## Shear strain between [001] and [010] as a handle on the minimum direct gap of AlGa5P6 (Cm)

We look for the shear strain between [001] and [010] at which AlGa5P6 (Cm) has a minimum direct gap of 1.618 eV, within 0.004 eV, using PBEsol in GPAW 26.7.0. Runs are possible only at the following settings: 0, +0.75, +1.5 and +2.25 %.

The first run, at 0 %, gives 1.643 eV.

An extreme setting was used first, and the result was too high. The remaining candidates all lie on one side of it. Next is +1.5 %, with a result of 1.591 eV.

A straight line through the two latest results hits the target at about +0.72 %. The closest setting is +0.75 %, with a result of 1.618 eV.

This result is close enough to 1.618 eV, so we stop here.